**Screening crystals that contain molybdenum for a target formation energy**

Among 13 crystals that contain molybdenum, which reaches a formation energy of 0.4443 eV/atom to within 0.0700 eV/atom? VASP calculations with r2SCAN, one candidate at a time, will tell.

Previous calculations provide the mean nearest-neighbour distance for each candidate, shown in the table.

<table>
<tr><th>candidate</th><th>mean nearest-neighbour distance (Å)</th></tr>
<tr><td>Ag4Mo (I4/m)</td><td>2.902</td></tr>
<tr><td>MoPb3O8 (Immm)</td><td>2.034</td></tr>
<tr><td>Nb2Co3Mo (R-3m)</td><td>2.547</td></tr>
<tr><td>ZrTaMoSi6 (P2)</td><td>2.561</td></tr>
<tr><td>NaMoO3F (P2_1/m)</td><td>1.911</td></tr>
<tr><td>Zr2MoN3 (P-3m1)</td><td>2.238</td></tr>
<tr><td>Pd3Pt5Mo4 (C2)</td><td>2.724</td></tr>
<tr><td>MoN (rock salt)</td><td>2.165</td></tr>
<tr><td>IrMo (Pmma)</td><td>2.716</td></tr>
<tr><td>TaWMo (Fmm2)</td><td>2.730</td></tr>
<tr><td>W2Mo4Si3 (C2)</td><td>2.416</td></tr>
<tr><td>TaNb2MoAs4 (Pmm2)</td><td>2.600</td></tr>
<tr><td>HfTi2MoC4 (P2/m)</td><td>2.183</td></tr>
</table>

Guide for the choice: in earlier results for crystals that contain molybdenum, the formation energy was mostly higher where the mean nearest-neighbour distance was larger.

The first candidate is MoPb3O8, with a formation energy of −1.3323 eV/atom. The result is below the target. We move to a larger mean nearest-neighbour distance and take IrMo (2.716 Å), which gives −0.3479 eV/atom. Below the target. Next is Ag4Mo, whose mean nearest-neighbour distance is larger at 2.902 Å, with a result of 0.4783 eV/atom. It meets the target 0.4443 eV/atom, and the search ends with this crystal.